The aim is to find the biaxial strain in the (0001) plane at which the strain normal to the plane of MgCO3 (R-3c) reaches -0.81 %, to within 0.08 %. Calculations with PBEsol in VASP are used for this. Calculations are restricted to -1, -0.5, +0.5 and +1 %, with no values in between.

First run: -0.40 % at +0.5 %. +1 % is chosen next because the value is too high and a crystal that is stretched in a plane usually gets thinner across it. It gives -0.79 %. The result is close enough to the target, and no further runs are needed.